### Effect of biaxial strain in the (110) plane on the Drude plasma energy of HfN (rock salt), with a target value in view

Using r2SCAN in the unnamed code, I look for the biaxial strain in the (110) plane at which HfN (rock salt) reaches a Drude plasma energy of 9.000 eV, within 0.020 eV. Runs are available at -1.2, 0, +1.2 and +2.4 % and at no other settings.

I start at 0 % and obtain 9.351 eV. That is too high, and one run does not show which way to go, so I try -1.2 %. It gives 9.426 eV.

That moved away from the target. The next run is on the other side, at +1.2 %, and gives 9.188 eV. A linear estimate from the two latest runs gives about +3.1 %. The closest setting I can use is +2.4 %. It gives 9.014 eV. That is within the tolerance, so the search ends here.